### HfNbSi2C4 (P3m1): finding the right strain along [0001] under uniaxial stress for a target transverse strain

Here's the question. At what strain along [0001] under uniaxial stress does the transverse strain of HfNbSi2C4 (P3m1) reach 0.455 %, within 0.040 %? We answer it with PBEsol calculations in VASP. The choices are -1.5, -0.75, +0.75 and +1.5 %. Those are the only settings we can run.

At +0.75 %, the result is -0.195 %. That's our starting point. So far the value is too low. We know that a crystal that is stretched in one direction usually shrinks across it. So the next setting is -0.75 %. It gives 0.234 %. Put a straight line through those two points. The target sits at roughly -1.52 %. We run -1.5 %, the nearest setting, and get 0.464 %. That is inside the tolerance. We end the search after three runs.